The objective was a volume per atom of 23.71 Å³ (tolerance 0.10 Å³) for Re2WMoTe8 (Pm), adjusted through the pressure. Runs were done in VASP with PBE+D3(BJ). Runs were restricted to 0, 1.5, 3 and 6 GPa.

Run one was done at 3 GPa and gave 23.10 Å³. Because pressure lowers the volume per atom, and because the value so far was too low, the search continued with 0 GPa. This run gave 24.44 Å³. By linear estimate from the two latest runs, the target lay near 1.6 GPa. The next run used 1.5 GPa and gave 23.67 Å³. The result met the target of 23.71 Å³ within the tolerance, so no further runs were made.